Strain along [0001] under uniaxial stress as a means to set the density of Co3Ni3Pt (R3m)

For Co3Ni3Pt (R3m), the density is to reach 11.079 g/cm³, within 0.010 g/cm³. The strain along [0001] under uniaxial stress needed for this is found with PET-OMat-S calculations in UPET. Runs are available only at -2, -1, 0, +1 and +2 %.

The search starts at 0 %. This gives 11.053 g/cm³.

So far the value is too low. It is known that stretching a crystal usually lowers its density. The search therefore moves to -1 %, which gives 11.114 g/cm³.

Between -1 % and 0 % there is no further setting. The target of 11.079 g/cm³ falls between their results, but neither lies within the tolerance. So the search stops here. The closer one is 0 %, giving 11.053 g/cm³. A linear estimate places the target at about -0.4 %.